The task is to find, among 10 crystals that contain copper, a crystal whose Debye temperature is 181.87 K to within 10.00 K. Each candidate is calculated separately using UPET 0.3.1 with PET-OMAD-S. Before choosing, I collected the volume per atom of each candidate from earlier calculations, as shown in the following table.

```
candidate           volume per atom (Å³)
Al3Cu (P4/mmm)                    14.590
CuAgAu4Sn6 (R3)                   21.809
SrCaCu4Si4 (Cmmm)                 16.290
TiInCu2 (Heusler)                 14.632
ZrTaCu2 (P-6m2)                   15.845
InCuTe2 (I-42d)                   29.747
Na2Co4CuAgO8 (P-1)                 9.573
TiCu2HgTe4 (I-42m)                28.301
Y3Cu2Au (P-3m1)                   20.926
Cu2ZnSnS4 (I-42m)                 19.392
```

Earlier results for crystals that contain copper indicate that the Debye temperature tends to be lower when the volume per atom is larger, so I chose candidates with this in mind.

First I calculated Na2Co4CuAgO8, and the Debye temperature is 427.18 K.

Above target, so the next candidate is CuAgAu4Sn6, with a larger volume per atom of 21.809 Å³. It gives 177.16 K.

This crystal meets the target of 181.87 K, and I stopped the search here.